The aim was to find the pressure at which the lattice parameter a of Ag3Bi2SbS6 (P-3m1) reached 3.95 Å, within 0.01 Å. This was answered with PBE calculations in VASP. No runs were possible between or beyond the listed settings, which were 0, 1.5, 3 and 6 GPa.

A first run at 0 GPa gave 4.02 Å. The next setting, 1.5 GPa, was chosen on the side indicated by the fact that pressure usually shortens the lattice parameters, as the value so far was too high. It gave 4.00 Å. The last two runs, joined by a straight line, met the target near 5.3 GPa. The next run used 6 GPa, as near as was available, and gave 3.95 Å. This was close enough to 3.95 Å, and the search was closed after three runs.